The question is which of 10 crystals of space group Cmcm that contain phosphorus has a volume per atom of 14.0 Å³ within 0.3 Å³. To answer it, we calculate the volume per atom with PBE in VASP 6.6.1, taking the candidates one by one. The mean atomic mass of each candidate is known beforehand and is listed below.

| candidate | mean atomic mass (u) |
|---|---|
| Li2AuP | 60.46 |
| TaPO4 | 45.99 |
| VPO4 | 24.32 |
| Sm4Cd3Co2P6 | 82.83 |
| NbPO4 | 31.31 |
| LaCo5P3 | 58.50 |
| DyMn2PC | 63.07 |
| Nd3CoB5P2 | 55.24 |
| Fe3BP | 41.86 |
| Dy2MnP2 | 88.38 |

Earlier results for crystals of space group Cmcm that contain phosphorus show that those with a higher mean atomic mass mostly have a larger volume per atom, and this guides our choice among the candidates.

Beginning with Sm4Cd3Co2P6, we find a volume per atom of 20.5 Å³. Since the result is too high, TaPO4 comes next. Its mean atomic mass of 45.99 u is lower. The calculation gives 11.3 Å³. By a linear estimate from the last two results, the target should lie at a mean atomic mass of about 56.80 u. The candidate left that comes nearest is Nd3CoB5P2, with 55.24 u, and its result is 14.0 Å³. The result lies close enough to the target of 14.0 Å³, and this crystal is therefore the one sought.